The density of YAg (CsCl type) was to be brought to 6.04 g/cm³, within 0.06 g/cm³, by choice of the share of Ag replaced by Zn. The runs used r2SCAN in VASP. The set of settings was fixed in advance at 0, 33.3, 66.7 and 100 %, so runs could be made at these values only.

A first run at 0 % gave 6.86 g/cm³.

After the first run at an extreme setting gave a value that was too high, the search was limited to settings on one side. The result for 66.7 % was 6.06 g/cm³.

The result fell within the tolerance, and no further runs were needed.